Search of crystals that contain strontium for a target mean nearest-neighbour distance

The search covers 16 crystals that contain strontium. Target: a mean nearest-neighbour distance of 1.9269 Å, tolerance 0.0300 Å. Each candidate is calculated separately with SevenNet-l3i5 in SevenNet 0.13.0. Each candidate's mean atomic mass is available in advance, as listed:

| candidate | mean atomic mass (u) |
|---|---|
| Sr2LiLaTi4O12 (I4/mmm) | 35.2 |
| Sr2HfTiO6 (Fm-3m) | 49.8 |
| SrCaSn2Se6 (P4/mmm) | 83.9 |
| Sr3ZrTi2O9 (P-3m1) | 39.6 |
| SrHgO2 (R-3m) | 80.1 |
| Sr2HfPbO6 (I4/m) | 65.7 |
| K2Sr8Si3S5 (Fmm2) | 56.9 |
| SrPd2AsP (P4mm) | 81.3 |
| Sr2LiReO6 (Fm-3m) | 46.4 |
| BaSrMn2O6 (P6_3/mmc) | 43.1 |
| Sr2LaRuO6 (R-3) | 51.1 |
| Sr4Al6O13 (I-43m) | 31.3 |
| Sr2NiCuSb2 (P-6m2) | 90.2 |
| BaSrPb2O6 (Imm2) | 73.5 |
| Sr2HfTiO6 (I4/m) | 49.8 |
| SrCaHfTiO6 (Pmm2) | 45.0 |

Among crystals that contain strontium, mean atomic mass and mean nearest-neighbour distance mostly rise together in earlier results: a higher mean atomic mass goes with a larger mean nearest-neighbour distance. The search uses this.

First run: Sr2LaRuO6, giving 2.1394 Å. The result is above the target, so the next candidate has a lower mean atomic mass: Sr3ZrTi2O9, at 39.6 u. It gives 2.1413 Å. The result for Sr3ZrTi2O9 moved away from the target, contrary to the rule of thumb. The mean atomic mass is therefore not the only factor. The search continues. Since the value exceeds the target, Sr4Al6O13 is chosen next for its lower mean atomic mass of 31.3 u. Result: 1.9209 Å. This is the crystal sought, and the search ends.